**Share of Ta replaced by Nb needed for a chosen Debye temperature in TaRuSb (half-Heusler)**

At which share of Ta replaced by Nb does the Debye temperature of TaRuSb (half-Heusler) reach 324.10 K, within 2.00 K? Calculations with PET-OMAD-S in UPET 0.3.1 are used to find out. Runs can be done only at 0, 25, 50, 75 and 100 %, and at no other settings.

Run one is at 75 % and comes out at 311.46 K. Since the result is below the target and one run cannot show the way, the next run is at 100 %. It comes out at 323.25 K. That is within tolerance of the target, so the search stops here after two runs.